The task was to identify which of 15 crystals of space group R3 has a mean nearest-neighbour distance of 2.5845 Å within 0.0060 Å. The mean nearest-neighbour distance was computed successively for individual candidates with SevenNet-l3i5 in SevenNet 0.13.0. The mean atomic mass of each candidate is already known and is listed below.

```json
[
  {"candidate": "Lu3Ga4InO12", "mean atomic mass (u)": 55.5},
  {"candidate": "AlGa2InO6", "mean atomic mass (u)": 37.7},
  {"candidate": "LiTa2AgO6", "mean atomic mass (u)": 57.3},
  {"candidate": "LuAl2InO6", "mean atomic mass (u)": 44.0},
  {"candidate": "ScFeBi2O6", "mean atomic mass (u)": 61.5},
  {"candidate": "LuScAlBiO6", "mean atomic mass (u)": 55.2},
  {"candidate": "LiTi2BiO6", "mean atomic mass (u)": 40.8},
  {"candidate": "ZrTiZn2O6", "mean atomic mass (u)": 36.6},
  {"candidate": "MgTi2CdO6", "mean atomic mass (u)": 32.8},
  {"candidate": "GeSb2O6", "mean atomic mass (u)": 45.8},
  {"candidate": "Pd4Si3Ge", "mean atomic mass (u)": 72.8},
  {"candidate": "ScAl5N6", "mean atomic mass (u)": 22.0},
  {"candidate": "ZrHf3Zn4O12", "mean atomic mass (u)": 54.0},
  {"candidate": "TiCd2SnO6", "mean atomic mass (u)": 48.7},
  {"candidate": "GaInO3", "mean atomic mass (u)": 46.5}
]
```

For crystals of space group R3, earlier results indicate that the mean nearest-neighbour distance is mostly larger where the mean atomic mass is higher. The search made use of this relation. The first candidate, GaInO3, gives a mean nearest-neighbour distance of 2.0256 Å. Since the result is too low, Pd4Si3Ge, whose mean atomic mass is higher at 72.8 u, was calculated next, giving 2.5810 Å. With the tolerance met, this crystal is identified as the one sought.